Which of the crystals of space group P4/mbm has the required electronic permittivity

This search goes through 8 crystals of space group P4/mbm one at a time, calculating the electronic permittivity with PBE in Quantum ESPRESSO 7.5, until one reaches 6.8 within 0.1.

The band gap of each candidate is already known from earlier calculations:

```
candidate  band gap (eV)
Rb2ClF             4.392
RbBF4              5.973
TaAgO3             1.756
Rb2BrF             3.586
RbScF4             6.112
RbAlF4             6.879
NaTaO3             2.336
RbTlF4             2.195
```

Among earlier results for crystals of space group P4/mbm, those with a larger band gap mostly have a lower electronic permittivity, which guides the choice here. Starting with Rb2ClF, we obtain 2.3. Since the value falls short, we chose TaAgO3, with a smaller band gap of 1.756 eV, and obtained 6.7. At 6.7, TaAgO3 meets the target, and the search needed two runs.